### Finding a crystal with a given ionisation energy among films with (10-10) faces

Among 13 films with (10-10) faces, which one has an ionisation energy of 4.965 eV, within 0.100 eV? Calculations with PBE in VASP check one candidate at a time. Earlier calculations give the band gap of each candidate. The table lists them.

```
candidate,crystal structure,film,band gap (eV)
BP(10-10),wurtzite,5.5 Å,0.940
Rb2SnF6(10-10),P-3m1,21.4 Å,5.107
MgO(10-10),P6_3/mmc,18.3 Å,3.063
SiC(10-10),P6_3mc,"5.4 Å, H-capped",3.165
HgSe(10-10),P3_221,12.4 Å,1.323
Zn3Si2GeN6(10-10),P31m,14.0 Å,0.435
InP(10-10),wurtzite,10.9 Å,0.971
TiSiC2(10-10),P6_3mc,5.5 Å,0.415
MgS(10-10),P6_3mc,7.0 Å,2.785
NaSrP(10-10),P-62m,6.7 Å,0.364
InN(10-10),wurtzite,12.4 Å,0.231
Si5SnC6(10-10),P31m,9.5 Å,1.733
Cd3Te2Se(10-10),–,"12 Å, Se at the surface",1.081
```

Earlier results for films with (10-10) faces help here. In these, the ionisation energy is mostly higher when the band gap is larger.

We begin with Rb2SnF6(10-10) and get 7.420 eV. This is too high, so we need a smaller band gap. Si5SnC6(10-10) has 1.733 eV. Its result is 5.819 eV. The result is above the target. We pick a crystal with a smaller band gap. This is Zn3Si2GeN6(10-10), at 0.435 eV. It gives 4.956 eV. The result meets 4.965 eV. This is the crystal we sought, found after three runs.